### The biaxial strain in the (001) plane at which Sr3Hf2O7 (I4/mmm) reaches a target in-plane stress

We look for the biaxial strain in the (001) plane at which the in-plane stress of Sr3Hf2O7 (I4/mmm) reaches 4.40 GPa within 0.50 GPa, and answer this with MACE-MPA-0+D3(BJ) calculations in MACE. Only the settings -1.6, -0.8, +0.8 and +1.6 % are open to calculation.

At +0.8 %, the first run yields 2.38 GPa. The current result is too low. It is known that more stretching needs more tensile stress. The search accordingly steps to +1.6 %, where the value becomes 4.56 GPa. The result meets the target within the tolerance, and the search stops after two runs. An interpolation between the runs places exactly 4.40 GPa at about +1.541 %.